# Which of the crystals of space group P6_3/mmc comes closest to the wanted minimum direct gap

We want to find, among 12 crystals of space group P6_3/mmc, one whose minimum direct gap is 6.3 eV to within 0.1 eV. Each candidate is calculated in turn with HSE06@PBE in GPAW 26.7.0. Before these calculations, all structures were relaxed with LDA. We already have the mean atomic mass for all candidates, and it is listed here.

```
candidate,mean atomic mass (u)
RbLiO,36
C,12
MgO,20
Cs2Te,131
SrO,52
K2Se,52
Zr2SN2,49
Si,28
K2Te,69
K2S,37
Rb2Te,100
GaInO3,47
```

Since earlier results for crystals of space group P6_3/mmc show that those with a higher mean atomic mass mostly have a smaller minimum direct gap, we let the mean atomic mass guide which candidate comes next.

Starting with Rb2Te, the minimum direct gap is 2.5 eV. Below target. The next choice is MgO, with a lower mean atomic mass of 20 u. Its result is 5.2 eV. Below target. A candidate with a lower mean atomic mass is taken: C, mean atomic mass = 12 u, giving 6.3 eV. Since the result agrees with the target value, 6.3 eV, within the tolerance, this is the crystal we wanted.